We want the volume per atom of ScZnInO4 (R3m) to be 12.35 Å³, give or take 0.03 Å³. The setting we change is the biaxial strain in the (0001) plane. Each run is a PBEsol calculation in Quantum ESPRESSO. Pick from -2, -1, 0, +1 and +2 %. Those are the only settings we can run.

At 0 %, the first run gives 12.51 Å³. The last value was too high. Since stretching a crystal usually gives it more volume, the right move is toward -2 %. The result there is 12.21 Å³. Draw a straight line through the last two results. It hits the target near -1.1 %. We run at -1 %, the closest setting we have, and get 12.36 Å³. This is close enough to the target of 12.35 Å³, and we stop after three runs.